## Crystals of space group I-4 that contain oxygen: crystal with a given band gap

We seek, among 12 crystals of space group I-4 that contain oxygen, one whose band gap is 3.256 eV within 0.200 eV, calculating the band gap of one candidate at a time with r2SCAN in VASP. Before these calculations, the structures had been relaxed with PBE. Each candidate, with its mean atomic mass, which is already known:

```
candidate,mean atomic mass (u)
InAgW2O8,59.86
ScZr2TaO8,44.70
SrZrHfPbO6,66.05
ScHf2TaO8,59.24
SiCO4,17.35
TaReSb2O8,61.56
LiGeBO4,22.05
ZrHfGeSnO8,49.09
LiZrHfBiO6,58.16
VAlSn2O8,36.94
ScPO4,23.32
YMg4NbO8,29.07
```

The choice is guided by earlier results for crystals of space group I-4 that contain oxygen, in which those with a higher mean atomic mass mostly have a smaller band gap.

1. The first candidate is VAlSn2O8. Its band gap: 1.765 eV.
2. Below the target, so the choice moves to a lower mean atomic mass. ScPO4 (23.32 u) gives 5.772 eV.
3. The linear estimate for the mean atomic mass is about 31.87 u, and of the remaining candidates YMg4NbO8 comes nearest, with 29.07 u. It gives 3.633 eV.

Result: no crystal found. From the results so far and the rule that guided the search, the wanted crystal should have a mean atomic mass between 29.07 u and 36.94 u. No untried candidate lies in this interval. Closest result: YMg4NbO8, with 3.633 eV.